**Picking one of the crystals that contain gallium by its Debye temperature**

Here is the question. Which of these 11 crystals that contain gallium has a Debye temperature of 552.2 K, within 10.0 K? We calculate the Debye temperature one candidate at a time, with PBEsol in VASP. We start from what earlier calculations give us. That is the mean nearest-neighbour distance of every candidate, listed below.

```
candidate       structure  mean nearest-neighbour distance (Å)
NbGaPt       half-Heusler                                2.595
AlGaH6               Imma                                1.730
ScAlGa2N4           P-42m                                1.942
GaAgTe2             I-42d                                2.663
Ga4B2Sb3As3          P3m1                                2.382
ScGa2In3N6           C2/m                                2.189
Ga3As2PO12             C2                                1.681
GaInO2               R-3m                                2.066
GaB2P3               Imm2                                2.026
Li5GaTeN2          P4/mmm                                2.096
GaPt7               Fm-3m                                2.761
```

We can lean on earlier results for crystals that contain gallium. In those, the Debye temperature is mostly lower where the mean nearest-neighbour distance is larger. So we pick candidates with that in mind.

The first candidate is GaB2P3. Its Debye temperature comes out at 728.8 K. That is too high. So we want a crystal whose mean nearest-neighbour distance is larger. We take Ga4B2Sb3As3, with a mean nearest-neighbour distance of 2.382 Å. It gives 285.4 K. A linear estimate from the last two points says the mean nearest-neighbour distance should be about 2.168 Å. The closest remaining candidate is ScGa2In3N6, with 2.189 Å. Its result is 550.6 K. This meets 552.2 K within the tolerance. So the search has found its crystal.